Which of 12 crystals of three elements has an effective electron mass of 0.26 mₑ, within 0.03 mₑ? We calculate the effective electron mass one candidate at a time with PBEsol in GPAW. For each candidate, the band gap is known from earlier calculations and is shown below.

| candidate | structure | band gap (eV) |
|---|---|---|
| Na3AsSe4 | P-42_1c | 0.37 |
| Hf3TiO8 | C222 | 3.06 |
| Cd3HgTe4 | P-43m | 0.30 |
| BaZrO3 | cubic perovskite | 3.13 |
| NaTlS2 | R-3m | 0.77 |
| Mg3CdTe4 | Cm | 1.74 |
| Li6SbAs | Amm2 | 0.47 |
| Si7PbC8 | F-43m | 1.46 |
| Si4GeSn | C222_1 | 0.32 |
| Bi2TeO6 | R-3 | 2.73 |
| Ge2SeS3 | P1 | 1.91 |
| MgZnSe2 | R3m | 1.57 |

Earlier results for crystals of three elements show that those with a larger band gap mostly have a larger effective electron mass. This guides the choice of candidates.

1. Starting with Bi2TeO6, we obtain 0.64 mₑ.
2. Since the value is above the target, we turn to Si7PbC8, with a smaller band gap of 1.46 eV. It returns 0.51 mₑ.
3. Too high. The next choice is Li6SbAs, whose band gap of 0.47 eV is smaller, and its result is 0.28 mₑ.

The result is close enough to 0.26 mₑ, and this crystal completes the search.